For Y2Sc5GaN8 (P4/mmm), the biaxial strain in the (001) plane is varied until the in-plane stress equals 3.572 GPa within 0.800 GPa. All runs use PBEsol in VASP 6.6.1. Calculations are possible at -2, -1, +1 and +2 % and at no other setting.

The search begins at -1 %, which gives -4.190 GPa. So far the result is too low. It is known that more stretching needs more tensile stress. The next setting was therefore +2 %, which gave 6.893 GPa. A linear estimate from the last two runs puts the target near +1.1 %. The closest setting available is +1 %, which gives 3.678 GPa. This result lies within the tolerance, so no further runs are needed. Total: three runs.

All runs described above are listed below in the order in which they were made.

| strain (%) | in-plane stress (GPa) |
|---|---|
| -1 | -4.190 |
| 2 | 6.893 |
| 1 | 3.678 |